For WMoSi2Ge2 (C2/m), we look for the thickness of a film with (100) faces at which the density of states near the Fermi level equals 0.67 states/eV per atom within 0.02 states/eV per atom. Each run uses PBE in GPAW 26.7.0. The setting must come from the list 4, 8.1, 12.1 and 16.2 Å, as these are the only values at which a run is possible.

At 4 Å, the starting point, the calculation yields 1.04 states/eV per atom. With the first run at the outermost setting and its value too high, all remaining settings lie on a single side. The calculation therefore continues with 12.1 Å, which yields 0.61 states/eV per atom. Since the target falls between the values at 4 Å and 12.1 Å, the next run goes to 8.1 Å, which lies between them. We obtain 0.67 states/eV per atom. The value falls within the tolerance, which concludes the search.

The table below collects the runs just described and keeps the order in which they were carried out.

| thickness (Å) | DOS within 0.2 eV of the Fermi level (states/eV per atom) |
|---|---|
| 4 | 1.04 |
| 12.1 | 0.61 |
| 8.1 | 0.67 |